Selecting from crystals of space group R3m that contain sulfur by effective hole mass

Calculations with mBJ in VASP, one candidate at a time, are to find which of 11 crystals of space group R3m that contain sulfur has an effective hole mass of 0.51 mₑ within 0.02 mₑ. Structural relaxation had been carried out separately, with PBEsol. The table below lists the minimum direct gap of every candidate, taken from earlier calculations.

| candidate | minimum direct gap (eV) |
|---|---|
| ScAgS2 | 2.591 |
| CuSbS2 | 1.139 |
| Zn4CdSeS4 | 2.971 |
| Sn4SeS7 | 1.714 |
| ZnPbSeS | 1.599 |
| MgZn3SeS3 | 3.165 |
| GePbSeS | 0.537 |
| Mg4Zn4Se3S5 | 3.347 |
| MgGeSeS | 1.692 |
| CdPb3Se3S | 1.107 |
| Cd5Se2S3 | 2.121 |

In crystals of space group R3m that contain sulfur, as earlier results show, the effective hole mass mostly rises with the minimum direct gap, being larger where the minimum direct gap is larger, and the choice follows this. The first candidate is GePbSeS, with an effective hole mass of 0.12 mₑ. This result is too low, so a crystal with a larger minimum direct gap is taken next: Cd5Se2S3, with a minimum direct gap of 2.121 eV. It gives 0.50 mₑ. This is the crystal in question, and no further candidates need be examined.